I ask which of 12 point defects in crystals that contain selenium has a change in volume per atom of 1.191 %, within 0.200 %, and calculate the change in volume per atom one candidate at a time with PBE+D3(BJ) in GPAW. From earlier calculations, I have the following values of distance to the site's neighbours for the candidates.

\begin{tabular}{lrrr}
\hline
candidate & crystal structure & defect & mean distance to neighbours (Å) \\
\hline
Nb2W2Se5S3 & P3m1 & 20\% Cl & 2.518 \\
ZrSnSe3S & P3m1 & Br-doped, −1\% biaxial strain in the (0001) plane, cell of 24 atoms & 2.803 \\
Ga3InSe4 & Cm & 8.33\% Si & 2.428 \\
WSe2 & P6\_3/mmc & Sb-doped, cell of 24 atoms & 2.676 \\
SbSeI & Pnma & 25\% Mg & 2.761 \\
WMoSeS3 & P3m1 & 8.33\% P & 2.427 \\
HfPtSe4 & P-3m1 & Sn-doped, cell of 24 atoms & 2.683 \\
Sb2SeSI2 & Pmc2\_1 & Bi-doped, cell of 24 atoms & 3.006 \\
Mo2SeS3 & P-6m2 & Fe-doped, cell of 36 atoms & 2.370 \\
W4Te3Se5 & P3m1 & 6.67\% I & 2.796 \\
Ga2InSe3 & P3m1 & I-doped, cell of 36 atoms & 2.835 \\
WMoSe4 & P-6m2 & I-doped, cell of 24 atoms & 2.768 \\
\hline
\end{tabular}

I guide the selection by a trend seen in earlier results for point defects in crystals that contain selenium: a larger distance to the site's neighbours mostly comes with a larger change in volume per atom.

1. I start with Fe-doped Mo2SeS3, whose change in volume per atom comes out as −0.620 %.
2. Too low. A crystal with a larger distance to the site's neighbours comes next, namely Nb2W2Se5S3 with 20% Cl at 2.518 Å, which gives −1.465 %.
3. Nb2W2Se5S3 with 20% Cl does not follow the rule of thumb, indicating that factors other than the distance to the site's neighbours also count. Since the value is too low, the next candidate should have a larger distance to the site's neighbours. I take I-doped Ga2InSe3 (2.835 Å), which yields 1.831 %.
4. A straight line through the last two results puts the target at a distance to the site's neighbours of about 2.773 Å. Of the remaining candidates, I-doped WMoSe4 (2.768 Å) comes closest and gives 1.183 %.

I therefore take this crystal as the one I was looking for, since its result meets the target within the tolerance. In total I made four runs.